Matching a wanted effective electron mass within crystals that contain arsenic

We want a crystal with an effective electron mass of 0.85 mₑ, give or take 0.04 mₑ, from a set of 8 crystals that contain arsenic. Each candidate gets its own r2SCAN calculation in VASP. All structures had been relaxed with PBE+D3(BJ) before these calculations.

Here is the band gap of each candidate, from earlier calculations.

```
candidate  structure  band gap (eV)
BiAsF10         P4/m           2.71
ZrAsBr          P3m1           1.58
GaB3AsN3          Cm           0.60
SbAsTe2S         R3m           0.38
Sb2AsPO8          Pm           3.41
MoAsF            R3m           1.29
SbAsSe3          R3m           0.36
AsPI4N2           Cm           1.47
```

Earlier results for crystals that contain arsenic show that those with a larger band gap mostly have a larger effective electron mass. We use this to choose the next candidate. We start with BiAsF10 and get 1.23 mₑ. That is above the target. A crystal with a smaller band gap should help, so ZrAsBr (1.58 eV) is next, giving 0.87 mₑ. This is the one. No further candidates are needed.